Calculations with LDA in the unnamed code are made, one candidate after another, to find which of 11 crystals of three elements reaches an effective electron mass of 0.108 mₑ within 0.020 mₑ. For each of the candidates, the minimum direct gap is already known from previous calculations and is shown below.

| candidate | structure | minimum direct gap (eV) |
|---|---|---|
| Li8SnO6 | P6_3cm | 2.520 |
| MgSnO2 | P4mm | 1.989 |
| Zr3HfO8 | P-4m2 | 4.097 |
| ScInO3 | R-3 | 3.596 |
| ScAgO2 | P3m1 | 0.629 |
| LuTaO4 | Pc | 3.585 |
| Be5CdO6 | Cm | 2.551 |
| HfSiC2 | P6_3mc | 0.951 |
| ZrHfO4 | P-4m2 | 4.314 |
| BaSeS | Cc | 0.958 |
| GaInN2 | P-3m1 | 0.931 |

Among crystals of three elements, a larger minimum direct gap has generally gone together with a larger effective electron mass in earlier results, and the search makes use of this.

The search begins with Zr3HfO8. Its effective electron mass is calculated to be 0.780 mₑ. Being too high, this result points to a crystal with a smaller minimum direct gap. The choice falls on Li8SnO6 (2.520 eV), which yields 0.612 mₑ. Since the value is too high, GaInN2 is calculated next, its minimum direct gap (0.931 eV) being smaller. The result is 0.102 mₑ. This crystal therefore meets the requirement, and the search ends.